I want to find the share of Si replaced by Sn at which Si3Ge3N8 (C2) has a band gap of 0.6 eV, within 0.1 eV. For this I use PBEsol in GPAW 26.7.0. I can only run the calculation at 0, 33.3, 66.7 and 100 %, so I will restrict the search to these settings.

To start, I take 33.3 % and get 1.9 eV.

The value is too high. With only one run I cannot yet tell in which direction to move, so I make a second run at 100 %, which gives 0.6 eV.

That meets the target: at 100 % the value is 0.6 eV, and it took two runs.